**Selection of a crystal with a prescribed volume per atom from crystals that contain tantalum**

Calculations with LDA in VASP 6.6.1 are used to find, among 11 crystals that contain tantalum, one whose volume per atom equals 14.0 Å³ within 0.2 Å³. One candidate is calculated at a time.

For every candidate, the mean atomic mass is available in advance, as shown here.

| candidate | structure | mean atomic mass (u) |
|---|---|---|
| TaN | zinc blende | 97 |
| Ta4N5 | I4/m | 88 |
| KTaO3 | cubic perovskite | 54 |
| Ta3Sb | Pm-3n | 166 |
| TaSi2 | P6_222 | 79 |
| TaSb | rock salt | 151 |
| Ta2Si | I4/mcm | 130 |
| TaW | Cmmm | 182 |
| TaRh3 | Cu3Au type | 122 |
| TaN | P4/mmm | 97 |
| Ta3N | P-3m1 | 139 |

Earlier results for crystals that contain tantalum show that those with a higher mean atomic mass mostly have a larger volume per atom. This guides the choice of the next candidate. The search starts with Ta4N5, which gives 10.9 Å³. Too low, so the search moves to a higher mean atomic mass. Ta2Si, with 130 u, gives 15.6 Å³. A linear estimate from the last two results places the target near a mean atomic mass of 116 u. The closest remaining candidate is TaRh3, at 122 u, which yields 14.0 Å³. This crystal is the one that was sought, and the search ends here.